We now seek, among 8 indium-doped crystals, a crystal with a change in volume per atom of 1.854 %, allowing 0.100 %. The change in volume per atom is obtained with PBEsol in VASP 6.6.1 for one candidate after another. We begin from the distance to the site's neighbours of the candidates, available from earlier calculations and listed below.

```
candidate	crystal structure	defect	mean distance to neighbours (Å)
Hf6Ni16Ge7	Fm-3m	In-doped, cell of 29 atoms	2.474
Sc4GaN5	R-3m	In-doped, cell of 40 atoms	2.251
MgGeN2	P3m1	In-doped, +2% biaxial strain in the (0001) plane, cell of 36 atoms	2.056
CoNiSi4	R-3m	In-doped, cell of 24 atoms	2.446
Ge7Sn	P3m1	In-doped, cell of 32 atoms	2.581
Sn2PbS3	P-3m1	In-doped, cell of 24 atoms	2.903
SiGeO4	C222_1	In-doped, cell of 24 atoms	2.022
RbKSn2O3	R-3m	In-doped, cell of 28 atoms	2.100
```

The choice is guided by what earlier results show for indium-doped crystals: a larger distance to the site's neighbours usually comes with a smaller change in volume per atom.

1. The first candidate is In-doped RbKSn2O3, whose change in volume per atom comes out as 0.859 %.
2. The value falls short, so we pick In-doped SiGeO4, whose distance to the site's neighbours is smaller at 2.022 Å. It yields 5.396 %.
3. Joining the last two results by a straight line, we expect the target at a distance to the site's neighbours of about 2.083 Å. Among those left, In-doped MgGeN2 (2.056 Å) is nearest and gives 0.883 %.

Taken as a whole, the search leads to a plain conclusion. According to both the results and the rule that steered the search, a crystal meeting the target of 1.854 % would need a distance to the site's neighbours between 2.022 Å and 2.056 Å. None of the remaining candidates has a distance to the site's neighbours in that range, so no further run followed the three runs already made. Of the crystals computed, In-doped MgGeN2 came closest, with 0.883 %.